The task is to find the pressure at which LiCu2Si (Heusler) has an entropy at 298 K of 26.2 J/(K·mol of atoms). A deviation of 0.3 J/(K·mol of atoms) is allowed. Each run is a calculation with PET-OMAD-S, done in UPET. The allowed settings are 0, 5, 10, 15 and 20 GPa. We cannot run a calculation at any other setting.

The first setting is 0 GPa. The value there is 27.8 J/(K·mol of atoms). Since the first run sits at the end of the range and gives a value that is too high, only one direction is open. We try 10 GPa. This gives 24.5 J/(K·mol of atoms). A linear estimate from the last two runs gives about 4.8 GPa. The nearest available setting is 5 GPa. There we get 26.0 J/(K·mol of atoms). That is within the tolerance, and no further run is needed.